## Selection of a crystal by maximum zone-centre phonon frequency without LO shift from crystals that contain sulfur

One candidate at a time, PET-OMAD-S calculations in UPET give the maximum zone-centre phonon frequency without LO shift of 12 crystals that contain sulfur, until one reaches 375.01 cm⁻¹ within 10.00 cm⁻¹. From earlier calculations, the candidates have the following mean nearest-neighbour distances.

```
candidate   structure  mean nearest-neighbour distance (Å)
MgHgS2         P6_3mc                                2.473
CuGePS            R3m                                2.214
SrHg4S5          R-3m                                2.759
In2Au2Te3S         C2                                2.547
Pb10SeS9         C2/m                                2.942
Zn4Se3S         P-4m2                                2.398
BaSrZr2S6       P-6m2                                2.700
MgZn3Te2S2       P3m1                                2.462
ZrTi2PbS6      P4/mmm                                2.502
Li3PSe2S2        Fmm2                                2.241
TaNbW2S8         Cmmm                                2.372
ZnCuS2         Pmc2_1                                2.247
```

Among crystals that contain sulfur, a larger mean nearest-neighbour distance has mostly gone with a lower maximum zone-centre phonon frequency without LO shift in earlier results. The search uses this as a guide. We start with In2Au2Te3S, which gives 295.08 cm⁻¹. The value is below the target. A candidate with a smaller mean nearest-neighbour distance, TaNbW2S8 at 2.372 Å, gives 512.52 cm⁻¹. Linear estimation from the last two results suggests a mean nearest-neighbour distance near 2.483 Å. Among the remaining crystals, MgHgS2 with 2.473 Å is closest and gives 371.13 cm⁻¹. This lies within tolerance, so this crystal is the one sought.